### Which of the crystals of space group P1 reaches a target minimum direct gap

To identify which of 13 crystals of space group P1 has a minimum direct gap of 0.95 eV within 0.10 eV, we calculate the candidates one at a time with PBEsol in VASP 6.6.1. Earlier calculations provide the volume per atom for every candidate, as the following table shows.

```
candidate     volume per atom (Å³)
Zr3HfS8                       19.7
Cd4Si2GeSnN8                  13.0
Li4H4SeSO10                   10.7
GaIn5As2P4                    25.3
Si6Ge3Sn3N16                  12.3
Mg4HfSi2SnN8                  12.2
ScGaSiGeO7                    11.3
Zr3Si6Ge3N16                  12.4
La3Y3TaNbS14                  22.6
Si3GeAs4SeO                   23.1
Cd4Si3GeN8                    12.1
Si3GeP4SeO                    19.7
Ti2SiGeN4O2                   14.7
```

We rely on earlier results for crystals of space group P1, in which a larger volume per atom mostly accompanies a smaller minimum direct gap, to select among the candidates.

The search begins with Ti2SiGeN4O2, which yields 2.55 eV. Since the result is too high, the next candidate has a larger volume per atom. For La3Y3TaNbS14 (22.6 Å³), we obtain 1.00 eV. This crystal is the one sought, and the search ends.